**Finding a crystal with a given shear modulus among crystals of space group P4/mmm**

Here the question is which of 11 crystals of space group P4/mmm reaches a shear modulus of 27 GPa, give or take 2 GPa. The shear modulus is computed for one candidate at a time, with PET-OMat-S in UPET.

Earlier calculations provide the mean nearest-neighbour distance of all candidates, listed here.

```
candidate	mean nearest-neighbour distance (Å)
InAu2Pd	2.9187
TaNbRh6	2.7516
Hf3Mn	2.8307
MnCu3	2.5602
Co2NiRuSi8	2.3466
Zn2Ge2Te3Se	2.7752
Al5PtW2	2.7270
Sr6SbPN2	2.7791
Co7Cu	2.4805
Zn2CoAu	2.5823
Nb2MnFe	2.6585
```

The choice is guided by earlier results for crystals of space group P4/mmm, in which a larger mean nearest-neighbour distance mostly goes with a lower shear modulus.

Co7Cu is the first candidate. Its result is 88 GPa. The value is too high. Sr6SbPN2, whose mean nearest-neighbour distance is larger at 2.7791 Å, comes next and gives 38 GPa. From a straight line through the two most recent results, the target corresponds to a mean nearest-neighbour distance of about 2.8448 Å. The closest remaining crystal is Hf3Mn (2.8307 Å), with a result of 40 GPa. This goes against the rule: Hf3Mn is further from the target, not closer. The mean nearest-neighbour distance evidently does not decide everything, and the search goes on. Since the result is above the target, the next candidate should have a larger mean nearest-neighbour distance. We choose InAu2Pd (2.9187 Å), which gives 26 GPa. This matches the target of 27 GPa within the tolerance, so this crystal is the one we were looking for, found after four runs.